# Which of the crystals that contain aluminium meets a target maximum zone-centre phonon frequency without LO shift

Among 13 crystals that contain aluminium, one with a maximum zone-centre phonon frequency without LO shift of 753 cm⁻¹, within 20 cm⁻¹, is sought. Each candidate gets a separate PBEsol calculation in VASP.

The mean nearest-neighbour distance of every candidate is known from earlier calculations:

| candidate | mean nearest-neighbour distance (Å) |
|---|---|
| Al3InAs2P2 (P3m1) | 2.4366 |
| CaAlBiO (P6_3mc) | 2.1677 |
| Al2CdTe4 (P-42m) | 2.6713 |
| CaLaTiAlO6 (F-43m) | 2.0420 |
| Al3W (I4/mmm) | 2.6963 |
| Sc2AlGaN4 (R3m) | 2.1396 |
| AlGaIn2Sb3As (Amm2) | 2.6315 |
| AlInS3 (R3c) | 2.4198 |
| Li2TiAl (Heusler) | 2.6590 |
| Al2Ga4Sb3As3 (P3m1) | 2.5153 |
| Al3Ga3AsN5 (P3m1) | 1.9618 |
| Al2S3 (Cc) | 2.2260 |
| AlSb (Pa-3) | 2.6511 |

Among crystals that contain aluminium, earlier results link a larger mean nearest-neighbour distance to a lower maximum zone-centre phonon frequency without LO shift in most cases. The search uses this.

Candidate one is Al3W, at 374 cm⁻¹. Below the target. Next is CaAlBiO, whose mean nearest-neighbour distance is smaller at 2.1677 Å, giving 749 cm⁻¹. This is the crystal the search was looking for.